We look for the biaxial strain in the (0001) plane that gives Ga2InP3 (P3m1) a volume per atom of 22.182 Å³, to within 0.020 Å³, using PET-OMAD-S in UPET. We can run the calculations only at 0, +0.5, +1 and +1.5 %.

First run at 0 %: 21.852 Å³.

The current value is too low. Because stretching a crystal usually gives it more volume, the search continues with +1 % and gets 22.174 Å³. That is within the tolerance. The search takes two runs in total.